To identify a crystal with a mean nearest-neighbour distance of 2.14 Å (tolerance 0.02 Å) among 12 crystals that contain cadmium, MACE-MPA-0 calculations were run in MACE for one candidate at a time.

The search was guided by the known mean atomic mass of each candidate, given in the table below.

| candidate | mean atomic mass (u) |
|---|---|
| ZnAl2In2CdO8 (Imm2) | 42.1 |
| Zn5CdSe3S3 (P3m1) | 64.4 |
| Zn4Cd3CuO8 (Cm) | 49.4 |
| MgCdSe2 (I-42d) | 73.7 |
| MgZnCd2SO3 (Pm) | 49.3 |
| Mg2Zn3CdTe2Se4 (Cm) | 77.4 |
| CdHgAsCl (P3m1) | 105.8 |
| Ba2ZnCdSe2O2 (Pm) | 80.3 |
| MgCdCoO3 (P3m1) | 40.6 |
| ZnCdCu8O10 (R-3m) | 42.3 |
| CaCdPb (P-62m) | 119.9 |
| Zn3CdTe2S2 (P-4m2) | 78.5 |

For crystals that contain cadmium, previous results indicated that a higher mean atomic mass was mostly accompanied by a larger mean nearest-neighbour distance. This trend was used to choose the next candidate.

1. A first calculation for Zn5CdSe3S3 yielded a mean nearest-neighbour distance of 2.43 Å.
2. As the last result was too high, the search moved to a lower mean atomic mass and took ZnCdCu8O10 (42.3 u), giving 2.14 Å.

With this result, the crystal that was looked for had been found.